The question here is which of 9 crystals that contain hafnium has a mean nearest-neighbour distance of 2.682 Å, within 0.020 Å. We calculate the mean nearest-neighbour distance one candidate at a time, with CHGNet 0.3.0+D3(BJ) in the chgnet package. The table below lists the mean atomic mass of each candidate, which is already known.

| candidate | structure | mean atomic mass (u) |
|---|---|---|
| HfS2 | CdI2 type | 80.9 |
| HfSn3Te8 | P-3m1 | 129.6 |
| HfSn3Se8 | P-3m1 | 97.2 |
| HfSnSe4 | P-3m1 | 102.2 |
| HfTiO4 | C2/m | 48.4 |
| ZrHfTeSeS2 | Pm | 90.1 |
| ZrHfO4 | Pmmn | 55.6 |
| HfSn3S8 | P-3m1 | 65.9 |
| HfSiSe | P4/nmm | 95.2 |

The search draws on a trend seen in earlier results for crystals that contain hafnium: a higher mean atomic mass mostly comes with a larger mean nearest-neighbour distance.

We start with HfSiSe, which gives 2.643 Å.

Below target. Going to a higher mean atomic mass, we calculate HfSn3Se8 (97.2 u) and get 2.696 Å.

The result lies within the tolerance, which makes this crystal the answer.